For 10 crystals of space group I-4m2, the longitudinal speed of sound is calculated successively with PET-OMat-S in UPET until one is found with a value of 3.519 km/s, within 0.200 km/s.

Each candidate's mean atomic mass has been determined previously and is shown below.

<table>
<tr><th>candidate</th><th>mean atomic mass (u)</th></tr>
<tr><td>SrAlGa3</td><td>64.8</td></tr>
<tr><td>AlB2AsP2</td><td>30.9</td></tr>
<tr><td>Al2InB5N8</td><td>20.9</td></tr>
<tr><td>LaEuV2O8</td><td>43.4</td></tr>
<tr><td>AlGa2In2As5</td><td>77.1</td></tr>
<tr><td>Al5As2N3</td><td>32.7</td></tr>
<tr><td>MnFeCo2</td><td>57.2</td></tr>
<tr><td>ZnCd2Te2Se</td><td>104.1</td></tr>
<tr><td>TiFePdSi2</td><td>53.3</td></tr>
<tr><td>BeCd2Te2Se</td><td>94.7</td></tr>
</table>

Among crystals of space group I-4m2, previous calculations indicate that a higher mean atomic mass generally accompanies a lower longitudinal speed of sound. The search is directed accordingly.

The first calculation concerns LaEuV2O8 and yields a longitudinal speed of sound of 5.559 km/s. Because this value is above the target, the next calculation concerns SrAlGa3, whose mean atomic mass is higher, at 64.8 u. It returns 3.852 km/s. The last two results, taken along a straight line, suggest a mean atomic mass near 69.0 u. Among those not yet calculated, AlGa2In2As5 comes closest at 77.1 u. Its result is 4.444 km/s. Against the expectation from the rule of thumb, AlGa2In2As5 gives a value further from the target. The mean atomic mass is therefore not the sole factor, and the search proceeds. As the result is too high, BeCd2Te2Se is chosen next, its mean atomic mass of 94.7 u being higher. It produces 3.624 km/s. This crystal thus satisfies the condition of the search, which ends here.